Using LDA in GPAW 26.7.0, we calculated the work function for one candidate at a time in order to find which of 12 films with (100) faces reaches 4.402 eV within 0.050 eV. The table below gives the mean nearest-neighbour distance of every candidate as known from previous calculations.

```
candidate,crystal structure,film,mean nearest-neighbour distance (Å)
HfTaSi4(100),Pmma,5.4 Å,2.49
WMoSi4(100),C2/m,3.9 Å,2.48
NaZn2Ga2(100),I4/mmm,7.9 Å,2.58
HfSi(100),Pnma,6.8 Å,2.51
LiZrSiP(100),P4/nmm,5.3 Å,2.47
WMo(100),Cmmm,10.9 Å,2.64
Nb2AsP(100),Imm2,5.0 Å,2.45
NaAlSi(100),P4/nmm,6.1 Å,2.67
ZrSiS(100),P4/nmm,5.3 Å,2.52
Hf2Ta3(100),C2/m,20.7 Å,2.77
Nb2W2Mo(100),C2/m,6.5 Å,2.59
PtGe(100),Pnma,5.7 Å,2.45
```

The selection relied on a trend seen in earlier results for films with (100) faces, in which a larger mean nearest-neighbour distance usually accompanies a smaller work function. We began with PtGe(100), for which the work function was calculated to be 5.230 eV. With the result above the target, the search moved to Nb2W2Mo(100), whose mean nearest-neighbour distance is larger at 2.59 Å, and obtained 3.808 eV. A linear estimate based on the two latest results puts the target near a mean nearest-neighbour distance of 2.53 Å. The nearest remaining candidate is ZrSiS(100), with 2.52 Å, which yielded 4.603 eV. To lower the value, a candidate with a larger mean nearest-neighbour distance was selected. NaZn2Ga2(100), with 2.58 Å, gave 3.946 eV. On the basis of the results obtained so far and the rule that guided the search, the sought crystal should have a mean nearest-neighbour distance between 2.52 Å and 2.58 Å. None of the untried candidates falls within this range. The closest value found was that of ZrSiS(100), at 4.603 eV.